The aim is to find, among 10 crystals that contain lead, one with a Young's modulus of 123.37 GPa, within 6.00 GPa. Candidates are calculated one by one with PBE+D3(BJ) in the unnamed plane-wave code. Earlier calculations give the formation energy of each candidate:

```
candidate  structure  formation energy (eV/atom)
CdPbI4          P3m1                       −0.89
SiPbO3          Cmcm                       −1.86
GePbF8          C2/m                       −2.04
MnPbI4          R-3m                       −0.83
Na2SiPbO4       Pmmm                       −1.53
PbGeO3          Cmcm                       −1.38
CaPb3I8        P-3m1                       −1.19
ZnPbI4          R-3m                       −0.82
CdPbI4          R-3m                       −0.89
SiPbS4         P-4m2                       −0.27
```

Earlier results for crystals that contain lead show that those with a higher formation energy mostly have a lower Young's modulus. This guides the choice.

For MnPbI4, the first candidate, the Young's modulus comes out as 21.45 GPa. The value is below the target, so Na2SiPbO4 comes next. Its formation energy, −1.53 eV/atom, is lower, and its result is 109.52 GPa. To bring the value up, SiPbO3 is taken next, with a lower formation energy of −1.86 eV/atom. It gives 191.56 GPa. The search stops here with no match. For the formation energy, the results so far and the search rule give a range of −1.86 eV/atom to −1.53 eV/atom, which contains no untried candidate. In total, three runs were made, and the closest was Na2SiPbO4 with 109.52 GPa.